At what strain along [0001] under uniaxial stress does the volume per atom of HfN (NiAs type) reach 11.29 Å³, to within 0.01 Å³? We answer this with PET-OMAD-S calculations in UPET 0.3.1. Since calculations could be done at -2.25, -1.5, -0.75 and 0 % only, the question must be answered among these values.

We begin at 0 % and obtain 11.34 Å³. -0.75 % is the next choice: the value is too high, and stretching a crystal usually gives it more volume. It yields 11.29 Å³. This lies within the tolerance, so 11.29 Å³ counts as reached after two runs in total.